Biaxial strain in the (100) plane and the density of NbAl3Mo4 (P4/mmm)

This section records a search for the biaxial strain in the (100) plane at which the density of NbAl3Mo4 (P4/mmm) equals 7.435 g/cm³ to within 0.008 g/cm³. All runs used PET-OMat-S in UPET. I can only run the calculation at the following settings: -1.5, -1, -0.5 and 0 %.

A first calculation at 0 % gives 7.274 g/cm³. The current value is too low. From physics, stretching a crystal usually lowers its density. The next setting is therefore −0.5 %, and there the value is 7.329 g/cm³. A straight line through the last two runs reaches the target at about −1.46 %. The nearest setting available is −1.5 %, which gives 7.440 g/cm³. The result meets the target of 7.435 g/cm³ within the tolerance, so the search ends after three runs.